Among 14 crystals that contain gallium, we seek a volume per atom of 25.21 Å³, within 0.80 Å³. Each trial is one AM05 calculation in VASP 6.6.1.

The table below lists the mean atomic mass of each candidate, known in advance.

\begin{tabular}{lrr}
\hline
candidate & structure & mean atomic mass (u) \\
\hline
ZnGa2Ni & P-3m1 & 66 \\
Ga2In4As3P3 & P3m1 & 76 \\
Cr2Ga & I4/mmm & 58 \\
AlGaInSb3 & P3m1 & 96 \\
GaN & wurtzite & 42 \\
Ga4Ge2SeS & I-4 & 67 \\
GaInHgTe4 & I-4 & 128 \\
Zn2GaIn3O8 & R-3m & 48 \\
Ga3In2As5 & R3m & 81 \\
GaP & zinc blende & 50 \\
Ga3AsN2 & I-4m2 & 52 \\
Ga3AsP2 & P3m1 & 58 \\
Na2AlGaS4 & I-4 & 34 \\
Ga2CdS4 & I-4 & 54 \\
\hline
\end{tabular}

Use the trend found earlier for crystals that contain gallium: a higher mean atomic mass mostly means a larger volume per atom.

The search begins with Ga4Ge2SeS, giving 22.89 Å³. To bring the value up, we choose a higher mean atomic mass. Ga2In4As3P3 has 76 u and gives 25.07 Å³. This is the crystal sought, found after two runs.